We want to find the pressure at which Cs4TiGeCl12 (R-3m) has a minimum direct gap of 2.28 eV, to within 0.01 eV, using PBE calculations in the unnamed code. Calculations are available only at the following settings: 0, 2, 4 and 8 GPa.

At 8 GPa, the first run gives 2.08 eV.

The opening run was placed at the edge of the range of settings. Its result fell short of the target, which leaves only the settings on one side to explore. Moving to 4 GPa gives 2.16 eV.

Following a straight line through the previous two results leads to about -2.0 GPa, so the next run is at 0 GPa. It gives 2.28 eV.

At 0 GPa we obtain 2.28 eV, which meets the target. The search needed three runs.